Screening the change in volume per atom of point defects in crystals that contain sulfur

Which of 15 point defects in crystals that contain sulfur reaches a change in volume per atom of 2.13 %, to within 0.20 %? Candidates are calculated in turn with PBE+D3(BJ) in GPAW. The table below lists the distance to the site's neighbours of every candidate, taken from earlier calculations.

| candidate | crystal structure | defect | mean distance to neighbours (Å) |
|---|---|---|---|
| TiSnTeS3 | P3m1 | 8.33% P, −0.5% biaxial strain in the (0001) plane | 2.55 |
| NbMo3SeS7 | P3m1 | P-doped, cell of 36 atoms | 2.46 |
| HfSnS4 | P3m1 | 11.1% Sb | 2.61 |
| Hf4TeSe6S | Pm | P-doped, cell of 24 atoms | 2.54 |
| TaInSe2S2 | Pm | Sn-doped, cell of 24 atoms | 2.64 |
| Sn4Se3S5 | P3m1 | 11.1% Br | 2.89 |
| ZrHf3SeS7 | Cm | V-doped, cell of 24 atoms | 2.43 |
| NbWSe2S2 | P-6m2 | Ta-doped, cell of 24 atoms | 2.56 |
| WMoSeS3 | P3m1 | 11.1% Bi | 2.65 |
| TaWS4 | P-6m2 | La-doped, cell of 24 atoms | 2.68 |
| Bi3Te2S | P-3m1 | 25% B | 2.51 |
| NbSeS | P3m1 | 8.33% In | 2.69 |
| SnSeS | P-3m1 | 25% Ta | 2.58 |
| TaWSe2S2 | P3m1 | Br-doped, cell of 24 atoms | 2.67 |
| W4Se3S5 | P3m1 | Nb-doped, cell of 36 atoms | 2.50 |

Within point defects in crystals that contain sulfur, those with a larger distance to the site's neighbours have mostly shown a larger change in volume per atom in earlier results, and the selection follows this rule.

The first candidate is Bi3Te2S with 25% B, with a change in volume per atom of -1.83 %. This is too low, so a crystal with a larger distance to the site's neighbours is next: NbSeS with 8.33% In, with 2.69 Å. It gives 2.03 %. This is the crystal that matches 2.13 %, found after two runs.